NbInS3 (single layer): finding the biaxial strain in its plane that gives a wanted film height

We looked for the biaxial strain in its plane at which the film height of NbInS3 (single layer) comes to 6.10 Å, allowing a tolerance of 0.01 Å. Each run used LDA in GPAW 26.7.0. Calculations are available only at the following settings: -0.75, 0, +0.75 and +1.5 %.

A first calculation at 0 % yields 6.20 Å. Too high so far, and one point is not enough to choose a direction. The second run, at -0.75 %, gives 6.25 Å. A straight line through the last two runs reaches the target at about +1.50 %. The nearest available setting is +1.5 %, which gives 6.10 Å. The search is finished: the result lies within the tolerance, reached in three runs.

The table below lists every run described above, in the order in which they were made.

| strain (%) | height (Å) |
|---|---|
| 0 | 6.20 |
| -0.75 | 6.25 |
| 1.5 | 6.10 |